Question: which of 12 crystals of two elements has a Debye temperature of 359.7 K, within 20.0 K? The Debye temperature is calculated with PET-OMAD-S in UPET, one candidate at a time.

The mean atomic mass is known for all candidates and is given here.

| candidate | structure | mean atomic mass (u) |
|---|---|---|
| Al4C3 | R-3m | 21 |
| CaBr2 | Pnnm | 67 |
| TiTa | Cmmm | 114 |
| CaAl2 | cubic Laves | 31 |
| AlPd | P2_13 | 67 |
| HfS2 | Fd-3m | 81 |
| SiSn | P-6m2 | 73 |
| ZrO2 | P2_1/c | 41 |
| TaSi2 | I4/mmm | 79 |
| BaPd | Cmcm | 122 |
| YIn3 | Cu3Au type | 108 |
| InP | rock salt | 73 |

For crystals of two elements, earlier results indicate that the Debye temperature is mostly lower where the mean atomic mass is higher. The search uses this to decide which candidate to try.

The first candidate is TiTa. Its Debye temperature is 158.4 K.

That is too low. So the next candidate has a lower mean atomic mass: TaSi2, with 79 u. It gives 461.6 K.

A linear estimate from the last two results gives a mean atomic mass of about 91 u. The nearest candidate left is HfS2 (81 u). Result: 258.3 K.

Status: no match. Expected mean atomic mass range: 79 u to 81 u, from the results so far and the search rule. Untried candidates in this range: none. Closest result: HfS2, with 258.3 K.